Finding the share of Ga replaced by Al that gives Ga2InSe2S (single layer) a chosen lattice parameter b

The question: at which share of Ga replaced by Al does the lattice parameter b of Ga2InSe2S (single layer) reach 19.9759 Å, within 0.0070 Å? Calculations with PET-OMat-S in UPET answer it. Runs are available only at 0, 25, 50, 75 and 100 %.

First run: at 100 %, the result is 19.8830 Å.

The search starts at the edge of the range of settings. That first value is already too low. So every remaining candidate lies on one side. Next comes 50 %. The result is 19.9741 Å.

The result is close enough to 19.9759 Å. The search is complete after two runs.